Finding the strain along [100] under uniaxial stress that gives GaAlP2 (P-4m2) a chosen mean nearest-neighbour distance

Which strain along [100] under uniaxial stress yields a mean nearest-neighbour distance of 2.3513 Å (within 0.0006 Å) for GaAlP2 (P-4m2)? We answer with PBEsol calculations in VASP. The set of possible settings consists of -1.5, 0, +1.5 and +3 % and nothing in between.

A first run at 0 % returns 2.3613 Å. The current result is too high. We use the fact that stretching a crystal usually moves its atoms apart and choose −1.5 % as the next setting. This run gives 2.3512 Å. This matches the target 2.3513 Å within the tolerance, so no further run is needed. The search uses two runs. Interpolating between the runs, exactly 2.3513 Å would occur at about −1.49 %.